## Search over biaxial strain in the (100) plane for a target volume per atom of Hf2TiNbO8 (Pmmm)

Target: a volume per atom of 11.94 Å³ (tolerance 0.03 Å³) for Hf2TiNbO8 (Pmmm), to be reached by adjusting the biaxial strain in the (100) plane. Method SevenNet-0, code SevenNet. Only the settings -2.4, -1.2, 0, +1.2 and +2.4 % are available for runs.

A first calculation at 0 % yields 12.11 Å³. The current value is too high. Since stretching a crystal usually gives it more volume, the next run uses −2.4 %, which gives 11.80 Å³. A linear estimate from the last two runs puts the target near −1.3 %. The next run is at −1.2 %, the closest setting available, and gives 11.95 Å³. This matches the target within tolerance. Three runs in total.